### Search over biaxial strain in the (001) plane for a target maximum zone-centre phonon frequency without LO shift in TiPtSi (Pnma)

At which biaxial strain in the (001) plane does the maximum zone-centre phonon frequency without LO shift of TiPtSi (Pnma) come to 457.9 cm⁻¹, within 1.0 cm⁻¹? The question was answered with PET-MAD-S 1.6 calculations carried out in UPET. Runs are available at -4.5, -3, -1.5 and 0 % and at no other settings, which means the setting in question can only be one of these.

At -3 %, the first value obtained is 443.9 cm⁻¹.

As the result is too low and the direction of change is not yet known, the next run is placed at 0 %, which yields 428.6 cm⁻¹.

A straight line through the last two runs reaches the target at about -5.7 %, so the nearest available setting, -4.5 %, is taken next and gives 457.8 cm⁻¹.

The result is within the tolerance of the target, which concludes the search.

Taken together, the runs described above are summarized below in the order of their execution.

| strain (%) | max. phonon at Γ, no LO shift (cm⁻¹) |
|---|---|
| -3 | 443.9 |
| 0 | 428.6 |
| -4.5 | 457.8 |